Among 14 crystals that contain mercury, I wanted one with a band gap of 0.66 eV, to within 0.10 eV. The band gap was calculated with HSE06 in VASP for one candidate at a time. I used structures that had already been relaxed with PBEsol. The table below lists the mean atomic mass of each candidate, which was already known.

```
candidate           mean atomic mass (u)
HgAl2Se4 (I-4)                      81.5
HgSe (wurtzite)                    139.8
Zn5HgTe4Se2 (P3m1)                  99.7
HgBi2 (Fmmm)                       206.2
HgSiSe (P2_1/m)                    102.5
ScGaHgO4 (R3m)                      54.2
Zn3HgSe2S2 (P3m1)                   77.3
Cs2HgS2 (Pbam)                     106.1
Hg2TeS (P3m1)                      140.2
MgCdHgS3 (P3m1)                     72.2
CdHgSn2Te4 (Cm)                    132.6
Mg3ZnHg2O6 (C2)                     53.0
Mg4HgSe2S3 (R3m)                    55.2
Cd3Hg2SeS4 (R3m)                    94.6
```

The choice follows a trend seen earlier among crystals that contain mercury, where a higher mean atomic mass mostly goes with a smaller band gap. I started with Cd3Hg2SeS4, which gives 0.81 eV. That is too high, so next is a crystal with a higher mean atomic mass: Zn5HgTe4Se2, with 99.7 u. It gives 1.24 eV. Zn5HgTe4Se2 did not follow the rule of thumb and moved away from the target, so mean atomic mass alone does not decide it. The search goes on. Since the result is above the target, I picked Cs2HgS2, with a higher mean atomic mass of 106.1 u. Its result is 3.32 eV. Cs2HgS2 broke the rule of thumb, moving away from the target, so mean atomic mass is only a rough guide. The search continued. Since the result is above the target, I picked HgBi2, with a higher mean atomic mass of 206.2 u. Its result is 0.00 eV. That is too low, so next is a crystal with a lower mean atomic mass: Hg2TeS, with 140.2 u. It gives 0.00 eV. Since the result is below the target, I picked CdHgSn2Te4, with a lower mean atomic mass of 132.6 u. Its result is 0.73 eV. This is the crystal I was looking for, so the search ends here.